## Finding the share of Ga replaced by Al at which Ga6PN5 (Cm) attains a target lattice parameter c

This section determines the share of Ga replaced by Al at which Ga6PN5 (Cm) has a lattice parameter c of 5.67 Å, to within 0.01 Å, using SevenNet-l3i5 calculations in SevenNet. Only a fixed set of settings could be run, namely 0, 33.3, 50, 83.3 and 100 %.

The first run, at 0 %, gave 5.74 Å. At the extreme setting used first, the result came out too high. This left settings on one side only, and the following run, at 50 %, gave 5.67 Å. This falls within the tolerance, and the search was complete.